# Finding the biaxial strain in the (0001) plane that sets the mean nearest-neighbour distance of ZnCdSeS (P3m1)

For ZnCdSeS (P3m1) we seek the biaxial strain in the (0001) plane that brings its mean nearest-neighbour distance to 2.4529 Å, allowing a tolerance of 0.0010 Å. The calculations are run with r2SCAN in GPAW. We are restricted to the settings -0.75, 0, +0.75 and +1.5 %, since runs are possible at these and at no others.

A first calculation at +0.75 % yields 2.4552 Å. Our value is too high at this stage. Since stretching a crystal usually moves its atoms apart, the next setting to try is -0.75 %, and it gives 2.4433 Å. The target lies between the results at -0.75 % and +0.75 %, so the next run is at 0 %, between the two. It gives 2.4493 Å. The search therefore ends without a setting that satisfies the tolerance. Settings 0 % and +0.75 % are neighbours and their results bracket 2.4529 Å, yet both miss it by too much. The best we can offer is +0.75 %, with 2.4552 Å, and a linear estimate puts the target at about +0.46 %.